**Finding the right pressure for a chosen minimum direct gap in CuScO2 (R-3m)**

The goal is a minimum direct gap of 4.83 eV for CuScO2 (R-3m), give or take 0.01 eV. The question is what pressure gets there. We use GLLB-SC calculations in GPAW 26.7.0 to find out. The crystal structures were relaxed beforehand with a different method, PBEsol. Runs were possible at a fixed set of settings only. These were 0, 2.5, 5 and 7.5 GPa.

A first calculation at 0 GPa gives 4.86 eV. The first run sat at one end of the range of settings, and its value was too high. That leaves only settings on one side. The next run uses 5 GPa. It gives 4.80 eV.

A linear estimate puts the target at roughly 2.5 GPa. We try 2.5 GPa, the nearest setting, and get 4.83 eV. The target is reached, and the search ends after three runs.

For reference, the table shows each run from the search above, in the order they were made.

| pressure (GPa) | minimum direct gap (eV) |
|---|---|
| 0 | 4.86 |
| 5 | 4.80 |
| 2.5 | 4.83 |